Calculations with PET-OMat-S+D3(BJ), performed in UPET, were used to establish at which biaxial strain in the (111) plane the density of MgO (rock salt) came to 3.42 g/cm³ within a tolerance of 0.01 g/cm³. No settings other than 0, +1.5, +3 and +4.5 % could be used for the runs.

The search began at 0 %, where the result was 3.58 g/cm³. The current value was too high, and because stretching a crystal usually lowers its density, the search turned to the side this implied. At +1.5 % the result was 3.50 g/cm³. A straight line through the last two results reached the target at about +3.0 %. The nearest available setting was +3 %, which gave 3.42 g/cm³. The value was within the tolerance, so the search concluded after three runs.

The table below lists each of these runs in the order in which it was performed.

```
strain (%)  density (g/cm³)
0                      3.58
1.5                    3.50
3                      3.42
```